We are given 14 crystals that contain aluminium and need one with a formation energy of −1.71 eV/atom, to within 0.08 eV/atom. Candidates are calculated one by one using LDA in SIESTA.

Here are the candidates together with their volume per atom, taken from earlier calculations.

```
candidate    structure  volume per atom (Å³)
Al5BN6             R32                   9.3
Al3GaIn2As6         Cm                  24.1
GaAlP2           P-4m2                  20.0
Sc3AlC           Pm-3m                  17.4
Sc2AlInN4         P2/m                  10.7
Al2CO            I-42d                  11.0
AlGa2SbAs2       I-4m2                  24.3
Al2GaInO6        P-3m1                  10.0
Al2Ga2Sb3P          Pm                  26.2
Al3InSbAs3          Cm                  25.3
AlGaIn2N4          R3m                  12.9
Al2In4Sb3P3         Cm                  27.5
Sc2AlN3         I4/mmm                  10.1
Ti3Al2Mo3C4      P-3m1                  11.9
```

Since earlier results for crystals that contain aluminium show that a larger volume per atom mostly comes with a higher formation energy, the volume per atom serves as a guide.

For GaAlP2, the first candidate, the result is −0.50 eV/atom. Too high, then. Next is Al5BN6, whose volume per atom of 9.3 Å³ is smaller, and it yields −1.66 eV/atom. Since this crystal meets the target, the search is complete after two runs.